Finding the strain along [001] under uniaxial stress that brings TiSi2 (Fddd) to a chosen mean nearest-neighbour distance

At which strain along [001] under uniaxial stress does the mean nearest-neighbour distance of TiSi2 (Fddd) reach 2.574 Å, within 0.003 Å? Calculations with PET-OMat-S in UPET 0.3.1 answer this. Each candidate setting must come from this list: -2, -1, 0, +1 and +2 %.

The first run, at 0 %, gives 2.540 Å. The value so far is too low. Since stretching a crystal usually moves its atoms apart, the next run moves to +1 %, which gives 2.556 Å. A linear estimate from the last two results points to about +2.1 %. We run the closest setting, +2 %, and get 2.572 Å. The value falls inside the tolerance around the target, which ends the search after three runs.